The biaxial strain in the (0001) plane at which GeSn (P3m1) reaches a chosen strain normal to the plane

The task is to find the biaxial strain in the (0001) plane at which GeSn (P3m1) has a strain normal to the plane of 0.597 %, to within 0.100 %. The strain normal to the plane is calculated with PBEsol in GPAW 26.7.0. Keep in mind that the crystal can be computed at -2, -1, +1 and +2 % only.

The search begins with a run at +1 %, which gives -0.464 %. The value so far is too low. Since a crystal that is stretched in a plane usually gets thinner across it, the next setting to try is -2 %, which gives 1.124 %. The linear estimate from the last two runs is about -1.0 %. The closest setting we can use is -1 %, and there the result is 0.537 %. The search is therefore complete after three runs, with the result within the tolerance.